Using PET-OMAD-S in UPET 0.3.1, we calculate the transverse speed of sound of 14 crystals that contain antimony one by one until we find a value within 0.1 km/s of 1.2 km/s.

The mean nearest-neighbour distances of the candidates, known from earlier calculations, are as follows:

```
candidate,structure,mean nearest-neighbour distance (Å)
Ga6Sb2AsP3,P3m1,2.417
In6SbAs4P,P3m1,2.629
AlGaSbAs,Pmm2,2.525
K2AuSb,Cmcm,3.087
CdAgSb,half-Heusler,2.837
Li3SbO4,Pmn2_1,1.919
Al4Ga2Sb3As3,Cm,2.507
In3SbAs2,I-4m2,2.679
Ga2SbP,P-4m2,2.456
B4SbP3,P-43m,2.014
InSb,C2/m,3.246
Sr3Zn6Sb3As2P,P31m,2.660
Lu3YNi4Sb4,P-43m,2.685
Sc4BiSb3,Pm-3m,2.918
```

For crystals that contain antimony, previous results indicate that the transverse speed of sound mostly falls as the mean nearest-neighbour distance rises: a larger mean nearest-neighbour distance tends to mean a lower transverse speed of sound. The choice of candidate follows this trend.

We start with Sr3Zn6Sb3As2P. It gives 1.9 km/s.

Too high. We move to a crystal with a larger mean nearest-neighbour distance, namely Sc4BiSb3 (2.918 Å), which gives 2.4 km/s.

Sc4BiSb3 did not follow the rule of thumb and moved the result away from the target. We continue, keeping in mind that mean nearest-neighbour distance is not the whole story. Since the value is too high, the next choice is InSb, whose mean nearest-neighbour distance of 3.246 Å is larger. It yields 1.2 km/s.

This crystal meets the target of 1.2 km/s within the tolerance, so it is the one we were looking for, found after three runs.